For ZnTl2GeSe4 (I-42m), we vary the biaxial strain in the (001) plane and calculate the volume per atom with PBEsol in GPAW 26.7.0 until it meets 24.86 Å³, within 0.08 Å³. Only the settings -2, -1, 0, +1 and +2 % are available for runs.

At 0 %, the first calculation yields 25.07 Å³. The value so far is too high. Since stretching a crystal usually gives it more volume, the search moves to -2 %, which gives 24.31 Å³. From a linear estimate on the last two points, the target lies at about -0.6 %. The run at the nearest setting, -1 %, gives 24.69 Å³. The target of 24.86 Å³ lies between the results for -1 % and 0 %, which are neighbouring settings, but neither result falls within the tolerance. The closest is -1 %, with 24.69 Å³. A straight line between the two results reaches the target at about -0.6 %.